# Searching crystals that contain barium for a target volume per atom

To identify which of 12 crystals that contain barium has a volume per atom of 23.2 Å³ within 0.7 Å³, we calculate the candidates one at a time with PBEsol in the unnamed code. For every candidate, the mean atomic mass is already known and appears in the following table.

| candidate | structure | mean atomic mass (u) |
|---|---|---|
| Ba3ZrTi2O9 | P-3m1 | 50 |
| Ba2SnPbO6 | P4/mmm | 70 |
| BaSrZrPdO6 | F-43m | 52 |
| Ba5Ta2Nb2O15 | P-3m1 | 61 |
| BaZr2PbO6 | Pmm2 | 62 |
| BaSrPCl | P4/mmm | 73 |
| BaSrAsCl | P4/mmm | 84 |
| Ba2LaTaO6 | Fm-3m | 69 |
| BaO | rock salt | 77 |
| BaScIO2 | Cmcm | 68 |
| BaSrRu2O6 | Amm2 | 52 |
| Ba2ZrPbO6 | I4/m | 67 |

For crystals that contain barium, earlier results link a higher mean atomic mass to a larger volume per atom in most cases, which directs the search.

1. A first calculation for BaSrPCl gives 30.3 Å³.
2. This is too high, so we turn to a crystal with a lower mean atomic mass: BaZr2PbO6, with 62 u, gives 14.5 Å³.
3. A linear estimate from the last two points suggests a mean atomic mass near 68 u. The closest remaining candidate is BaScIO2, at 68 u, giving 23.5 Å³.

This crystal therefore matches the target of 23.2 Å³, and the search stops after three runs.